### A screen of crystals that contain germanium by band gap

Among 13 crystals that contain germanium, the search looks for one with a band gap of 1.71 eV (within 0.20 eV). Each candidate is calculated separately with PBEsol0 in VASP 6.6.1. All crystal structures in this set come from an earlier relaxation with PBEsol. The search uses the mean atomic mass of each candidate, already known and given in this table.

| candidate | mean atomic mass (u) |
|---|---|
| CoGe (P2_13) | 66 |
| HfNiGe (half-Heusler) | 103 |
| Cs2GeSnI6 (P4/mmm) | 122 |
| GeSiC2 (P-4m2) | 31 |
| Si3GeSeN4O (P1) | 31 |
| Cs2GeI3Cl3 (R3m) | 92 |
| HfTi2GeO8 (P3) | 40 |
| GeSnO4 (Cmmm) | 43 |
| TiGe2SnO6 (P4/mmm) | 41 |
| HfSiGeN4 (I2_12_12_1) | 48 |
| Si2GeN4 (P2_1/m) | 26 |
| SiGeSn2 (R3m) | 85 |
| Ge3N4 (P6_3/m) | 39 |

Among crystals that contain germanium, earlier results suggest that the band gap mostly falls as the mean atomic mass rises. The search uses this to choose the next candidate.

For the first candidate, Si3GeSeN4O, the calculation gives 5.55 eV. That is above the target. The next candidate therefore has a higher mean atomic mass: Cs2GeI3Cl3, at 92 u, which gives 1.77 eV. This is the crystal that was looked for, found after two runs.